Finding the share of Ag replaced by Na that gives Ag4Sb4Se7S (R3m) a target band gap

Runs with r2SCAN+D3(BJ) in the unnamed plane-wave code are used to find the share of Ag replaced by Na at which the band gap of Ag4Sb4Se7S (R3m) equals 0.17 eV within 0.05 eV. A relaxation with PBEsol preceded these calculations and fixed the structures. Calculations are available only at the following settings: 0, 50, 75 and 100 %.

We start at 100 % and obtain 0.97 eV. Starting at an extreme setting gave a value above the target. The remaining candidates therefore all lie on one side, and 50 % is tried next. The result is 0.15 eV.

This lies within the tolerance of the target, so the search ends after two runs. The runs, interpolated, give about 51.2 % as the setting for exactly 0.17 eV.